Using PBE in VASP, I searched for the strain along the line at right angles to a shortest lattice vector under uniaxial stress at which the calculated band gap of Ga3TeS2 (single layer) equals 1.414 eV to within 0.010 eV. Calculations can be carried out only at the following settings: 0, +0.75, +1.5 and +3 %.

My first run used 0 % and gave a value of 1.648 eV.

Starting from an extreme setting gave a value that was too high. With every remaining setting on one side, +1.5 % was tried next, and the result was 1.533 eV.

A linear estimate from the last two runs places the target near +3.05 %. I therefore ran at +3 %, the closest setting available, and obtained 1.409 eV.

The result agrees with the target within the tolerance, and the search was complete after three runs.